**Picking a candidate from crystals that contain oxygen with a given elastic constant C11**

To find which of 8 crystals that contain oxygen has an elastic constant C11 of 171.52 GPa within 10.00 GPa, I calculated the elastic constant C11 for one candidate at a time with PBEsol in GPAW 26.7.0.

From earlier calculations we already know the formation energy of each candidate:

```
candidate           formation energy (eV/atom)
BaSrHf2O6 (P4/mmm)                      -3.389
BSbO4 (I4_1/amd)                        -1.742
ScTaO4 (I4_1md)                         -3.221
CaAlBiO (P6_3mc)                        -1.489
Sr2CaMoO6 (Fm-3m)                       -2.685
InAgO2 (R-3m)                           -1.077
GePbB2O6 (R-3)                          -2.005
ZnSiO3 (R-3c)                           -1.925
```

Earlier results for crystals that contain oxygen show that those with a higher formation energy mostly have a lower elastic constant C11. That is a useful guide when choosing the next candidate. First up is Sr2CaMoO6, with an elastic constant C11 of 261.63 GPa. That is too high, so the next candidate should have a higher formation energy: GePbB2O6, with -2.005 eV/atom. It gives 296.73 GPa. The result for GePbB2O6 moved away from the target. The formation energy is a guide here, not the whole story. To bring the value down, the next candidate needs a higher formation energy. That is InAgO2, with -1.077 eV/atom, which gives 172.96 GPa. So this crystal is the one, found after three runs.